At what share of Gd replaced by Y does the formation energy of GdScO3 (Pnma) equal -3.8509 eV/atom to within 0.0030 eV/atom? This is determined by r2SCAN calculations in the unnamed code. Calculations are available only at the following settings: 0, 25, 50, 75 and 100 %.

The first run, at 25 %, gives -3.8224 eV/atom. The value is above the target. To find which way the setting must move, a second run is made at 75 %, which gives -3.8524 eV/atom. The tolerance is met, and no further runs are needed. The search took two runs. Linear interpolation between the runs places the exact value of -3.8509 eV/atom at about 72.5 %.